Finding the pressure that gives B3AsP2 (Pmm2) the wanted lattice parameter c

This search looks for the pressure at which the lattice parameter c of B3AsP2 (Pmm2) hits 4.58 Å to within 0.01 Å, using GFN1-xTB as implemented in tblite 0.8.0. Calculations can be done at 0, 4, 8 and 16 GPa, and at no other setting.

The first run, at 0 GPa, gives 4.61 Å. The current result is too high. It helps to recall that pressure usually shortens the lattice parameters. Following that, we moved to 4 GPa, with a result of 4.58 Å. The result lies within the tolerance, and we stop the search at this point.